**Locating a crystal with a given effective electron mass among crystals of four elements**

Among 13 crystals of four elements, the one with an effective electron mass of 0.78 mₑ, within 0.04 mₑ, is sought. The effective electron mass is calculated for one candidate at a time, with r2SCAN in the unnamed code. Values of band gap from earlier calculations are available for all candidates. They are shown here.

| candidate | structure | band gap (eV) |
|---|---|---|
| GaIn3Cd2O8 | R-3m | 1.614 |
| Ga2CuPSe2 | I-4m2 | 0.563 |
| Si2GeSnO8 | C2 | 4.153 |
| Mg2Zn3TeSe4 | R3m | 1.126 |
| CsCuMoS4 | F-43m | 1.676 |
| Cd2Si2AsP3 | C2 | 1.532 |
| CdHgC2N4 | P-3m1 | 1.354 |
| ScVPb2O6 | Amm2 | 2.316 |
| CuAu2PS4 | I-4 | 0.572 |
| GaIn5SbP5 | Pmm2 | 0.457 |
| TiSiSn2O8 | P3m1 | 3.769 |
| SiSn2PbO8 | Cmmm | 0.884 |
| LiWBiO6 | Imma | 1.850 |

For crystals of four elements, earlier results indicate that band gap and effective electron mass mostly rise together. The candidates are chosen with this in mind. The first choice is SiSn2PbO8, with a result of 0.20 mₑ. The result is too low. A larger band gap is therefore sought. ScVPb2O6 is chosen (2.316 eV), and it gives 1.53 mₑ. A linear estimate points to a band gap of about 1.508 eV. Among the remaining crystals, Cd2Si2AsP3 is closest (1.532 eV). For it, 0.34 mₑ is found. By a linear estimate, a band gap of about 1.822 eV is needed. The closest remaining candidate is LiWBiO6 (1.850 eV). The result is 0.76 mₑ. With this crystal, the search is complete after four runs.